Finding the strain along [11-20] under uniaxial stress that gives AlGa2N3 (P3m1) a chosen volume per atom

The question is at which strain along [11-20] under uniaxial stress the volume per atom of AlGa2N3 (P3m1) reaches 11.35 Å³, within 0.01 Å³. Calculations with r2SCAN+D3(BJ) in GPAW are used to answer it. The accessible settings are limited to -1.5, 0, +1.5 and +3 %.

The initial run is made at 0 % and gives 11.20 Å³.

The value so far is too low. It is known that stretching a crystal usually gives it more volume. The next run therefore uses +1.5 %, which gives 11.28 Å³.

A linear estimate based on the two most recent runs gives about +2.8 %. The nearest setting available is +3 %, and the result there is 11.35 Å³.

This meets the target of 11.35 Å³ within the tolerance. Three runs were needed in total.